Candidates: 8 crystals that contain lithium. The minimum direct gap of each is calculated in turn with PBEsol+D3 in GPAW 26.7.0 until one reaches 0.6 eV within 0.1 eV. Structural relaxation was done separately, with r2SCAN, prior to these calculations.

The table below gives the mean atomic mass of every candidate, which is known beforehand.

```
candidate             mean atomic mass (u)
LiMgSb (P6_3mc)                      51.00
Li2SiO3 (Cmc2_1)                     14.99
LiZnSb (P6_3mc)                      64.69
Li2S (Pn-3m)                         15.31
CaLiN (Pnma)                         20.34
LiBeSb (P6_3mc)                      45.90
NaLiB2C2 (P-6m2)                     12.60
Ba2SrCaLi4Bi4 (C2/m)                105.50
```

Guide for crystals that contain lithium: a higher mean atomic mass mostly means a smaller minimum direct gap, according to earlier results.

Starting with Li2SiO3, the calculated minimum direct gap is 5.6 eV. To bring the value down, a crystal with a higher mean atomic mass is taken: Ba2SrCaLi4Bi4, at 105.50 u. Its result is 0.6 eV. This crystal meets the target of 0.6 eV within tolerance. The search ends after two runs.